Which share of Al replaced by Ga gives Al4PN3 (Pm) a transverse speed of sound of 4.3 km/s? We accept any result within 0.1 km/s. To find out, we run SevenNet-l3i5 calculations in SevenNet. Keep in mind that only a few settings are available. They are 0, 25, 50 and 75 %.

Let us start with 50 %. The result is 3.7 km/s.

The value falls short of the target. To learn which way to go, we need another point. At 0 % we obtain 4.8 km/s.

Draw a straight line through the last two runs. It reaches the target at about 23 %. The nearest available setting is 25 %, which gives 4.2 km/s.

This result is within the tolerance. No more runs are needed.